The aim is the pressure that brings the minimum direct gap of MoTe2O9 (P-3m1) to 1.23 eV within 0.03 eV. The calculations use PBEsol in VASP. Calculations are available only at 0, 3, 6 and 9 GPa.

At 0 GPa, the first calculation yields 0.67 eV.

Starting from an extreme setting, the first run fell short of the target. With one side of the range excluded, 6 GPa was chosen next and gave 1.06 eV.

The linear estimate from the last two runs places the target near 8.6 GPa. We run at 9 GPa, the closest available setting, and obtain 1.23 eV.

This value falls within the tolerance, and no further runs are needed.